## Selecting from crystals of space group R3m that contain tin by elastic constant C12

Of 13 crystals of space group R3m that contain tin, the aim was to identify one with an elastic constant C12 of 104.3 GPa, to within 3.0 GPa. The elastic constant C12 was obtained with PET-OMat-S in UPET, candidate by candidate.

Earlier calculations had provided the volume per atom for every candidate. These values are given in the following table.

```json
[
  {"candidate": "Ge2SnPb", "volume per atom (Å³)": 31.78},
  {"candidate": "ZrHfNi2Sn2", "volume per atom (Å³)": 19.09},
  {"candidate": "Si6SnC", "volume per atom (Å³)": 19.01},
  {"candidate": "Si6SnC7", "volume per atom (Å³)": 11.27},
  {"candidate": "Ni3Cu3Sn2", "volume per atom (Å³)": 13.60},
  {"candidate": "SiGeSn3", "volume per atom (Å³)": 30.47},
  {"candidate": "Ge7Sn3", "volume per atom (Å³)": 27.70},
  {"candidate": "Si7Ge2Sn", "volume per atom (Å³)": 22.38},
  {"candidate": "CuAgPdSn", "volume per atom (Å³)": 16.78},
  {"candidate": "CoCu4AgSn2", "volume per atom (Å³)": 15.01},
  {"candidate": "Ge2Sn5C3", "volume per atom (Å³)": 21.38},
  {"candidate": "NiCu4AgSn2", "volume per atom (Å³)": 15.05},
  {"candidate": "MgSnTeSe", "volume per atom (Å³)": 27.37}
]
```

For crystals of space group R3m that contain tin, a larger volume per atom had mostly coincided with a lower elastic constant C12 in earlier results, so candidates were selected with this in mind.

Starting with Ge7Sn3, the elastic constant C12 was found to be 27.3 GPa. Since the result was too low, the next candidate was chosen with a smaller volume per atom. This was Ni3Cu3Sn2 (13.60 Å³), which gave 113.8 GPa. Based on a linear estimate from the last two results, the target corresponded to a volume per atom of about 15.15 Å³. Next came NiCu4AgSn2, the nearest remaining candidate (15.05 Å³), which gave 102.8 GPa. This crystal met the target within the tolerance, which concluded the search after three runs.